### Target lattice parameter a of InAg2Au (Heusler): scan over pressure

We searched for the pressure that brought the lattice parameter a of InAg2Au (Heusler) to 6.4569 Å, within 0.0100 Å, using WC calculations in SIESTA. The available settings were 0, 3, 6 and 12 GPa, and no runs were made at other values.

At 6 GPa, the first calculation gave 6.4984 Å. Because pressure usually shortens the lattice parameters, a value that was too high pointed towards 12 GPa. The run at 12 GPa gave 6.4254 Å. We found no available setting that gave 6.4569 Å within the tolerance. The target fell between the results of the adjacent settings 6 GPa and 12 GPa, with 12 GPa the closer at 6.4254 Å. A linear estimate put the crossing near 9.4 GPa.